### Finding the thickness of a film with (110) faces at which HgTe (zinc blende) reaches a chosen band gap

For HgTe (zinc blende), the question is what thickness of a film with (110) faces gives a band gap of 1.032 eV, within 0.050 eV. Runs at different settings were calculated in SIESTA 5.4.2 with optB88-vdW. The crystal structures used here had been relaxed beforehand with a different method, PBE. Calculations can only be carried out at the following settings: 4.7, 7.1, 9.4 and 11.8 Å.

The search starts at 4.7 Å, where the result is 1.561 eV. Since the first result was too high and it came from the setting at the very end of the range, the search had to move in the only direction left. This led to 9.4 Å, which gave 0.841 eV. The target lies between the results at 4.7 Å and 9.4 Å, so the next run is at 7.1 Å, between the two. It gives 1.006 eV. This is within the tolerance of the target, so the search ends here.